The task is to find the share of O replaced by S at which MgO (rock salt) has a density of 2.977 g/cm³, to within 0.040 g/cm³. The density is calculated with PET-OMat-S in UPET. The available settings are 0, 25, 50 and 100 %, and no other values can be run.

We start at 50 %. The result is 2.841 g/cm³. Too low so far. To learn which way the value moves, we make a second run at 100 %, which gives 2.623 g/cm³. From a straight line through the two latest points, the target should be near 19 %. At 25 %, the nearest possible setting, we get 3.066 g/cm³. The closest result is the one for 25 %, at 3.066 g/cm³, but it is still outside the tolerance. The target of 2.977 g/cm³ lies between the results for the neighbouring settings 25 % and 50 %, and a straight line between those two results reaches it at about 35 %.